Screen of crystals that contain platinum by maximum zone-centre phonon frequency without LO shift

This section looks for a crystal among 12 crystals that contain platinum whose maximum zone-centre phonon frequency without LO shift is 140.75 cm⁻¹, within 10.00 cm⁻¹. Candidates are calculated one after another with HISS in the unnamed plane-wave code. Earlier calculations give the mean nearest-neighbour distance for every candidate, as listed here.

```
candidate   structure  mean nearest-neighbour distance (Å)
CoPtO2           R-3m                                 1.91
TiAlPt2        P4/mmm                                 2.65
Au2Pt            Immm                                 2.84
PtRh2            Immm                                 2.68
Pt3Re          I4/mmm                                 2.72
Nb2PtSi2         Immm                                 2.46
Al2PtIr       Heusler                                 2.61
NiPt        CsCl type                                 2.54
PtMo             Pmma                                 2.70
PtRu2            Immm                                 2.60
AgPt3      Cu3Au type                                 2.79
Pt4SiGe        P4/mmm                                 2.46
```

Among crystals that contain platinum, a larger mean nearest-neighbour distance has mostly gone with a lower maximum zone-centre phonon frequency without LO shift in earlier results, and the search uses this as a guide.

1. Starting with PtMo, the calculation gives 238.92 cm⁻¹.
2. The result exceeds the target. Moving to a larger mean nearest-neighbour distance, the next candidate is AgPt3 (2.79 Å), which gives 208.65 cm⁻¹.
3. That is too high, so a crystal with a larger mean nearest-neighbour distance comes next: Au2Pt, with 2.84 Å. It gives 138.84 cm⁻¹.

Here the search is complete. This is the crystal that matches 140.75 cm⁻¹.